### A crystal with a target density from a set of crystals of space group F-43m

Target: a density of 13.53 g/cm³, within 0.30 g/cm³, among 9 crystals of space group F-43m. Each candidate is calculated in turn with PBEsol in VASP. Known values of the mean atomic mass for the candidates:

| candidate | mean atomic mass (u) |
|---|---|
| CaHfSnPbO6 | 64.05 |
| CsRbTiCl6 | 53.22 |
| MgZrAlRu | 60.90 |
| KCaHfNbO6 | 44.66 |
| LiMgAuSn | 86.73 |
| BaSrVGaO6 | 44.16 |
| YTaW4 | 167.54 |
| BaCoWSnO6 | 59.48 |
| GdScFe4 | 70.93 |

In crystals of space group F-43m, earlier results link a higher mean atomic mass mostly to a higher density. This trend guides which candidate comes next.

The first candidate is MgZrAlRu, with a density of 6.02 g/cm³. The result is too low. Next is YTaW4, whose mean atomic mass is higher (167.54 u), giving 15.31 g/cm³. To lower the result, LiMgAuSn is chosen for its lower mean atomic mass of 86.73 u. It gives 8.02 g/cm³. After three runs, the search ends without a match. The results so far and the rule guiding the search place the wanted mean atomic mass between 86.73 u and 167.54 u, and no untried candidate falls in that range. The closest result was that of YTaW4, at 15.31 g/cm³.